The goal is a static permittivity of 7.2 for MgZnO2 (R3m), within 0.1, by adjusting the pressure. The runs below were done with PBE in VASP 6.6.1. Only the following settings can be run: 0, 3, 6 and 12 GPa.

The first run, at 0 GPa, gives 7.8. At an end of the range, the first value was too high. There is nothing further out to try, so the search steps inward to 3 GPa, where the value is 7.5. The linear estimate from the last two runs is about 6.0 GPa. The nearest setting I can use is 6 GPa, and it gives 7.2. This result is close enough to 7.2, and the search ends after three runs.